For Si9Ge (I-4), the volume per atom depends on the biaxial strain in the (001) plane. We look for the setting that gives 19.652 Å³, within 0.030 Å³, using PBEsol in Quantum ESPRESSO. Runs can only be made at -2.4, -1.6, -0.8 and 0 %.

At 0 %, the starting point, the value comes out as 20.263 Å³. Here the result is too high. Since stretching a crystal usually gives it more volume, we can tell where to look rather than guess. The next run uses -1.6 %, and it yields 19.868 Å³. From the last two points, a straight line predicts the target at roughly -2.47 %. At -2.4 %, the nearest available setting, we get 19.667 Å³. That value is near enough to the target, so we stop after three runs.